In this example we search for a value of the pressure. At that value, the lattice parameter c of Ge2SiN4 (Cc) should be 5.7254 Å, give or take 0.0060 Å. We use PBEsol in Quantum ESPRESSO for every run. Only the following settings can be chosen for a run: 0, 4, 8 and 16 GPa.

We begin at 16 GPa. The first run gives 5.6599 Å.

The current value is too low. Here the physics helps, since pressure usually shortens the lattice parameters. The next setting is therefore 4 GPa. It gives 5.7548 Å.

Let us use a straight line through the last two results. It suggests about 7.7 GPa. The closest setting we can run is 8 GPa. The result there is 5.7220 Å.

This is within the tolerance. So the search stops here.

Every run we made so far appears in the table below. The runs are listed from first to last.

| pressure (GPa) | c (Å) |
|---|---|
| 16 | 5.6599 |
| 4 | 5.7548 |
| 8 | 5.7220 |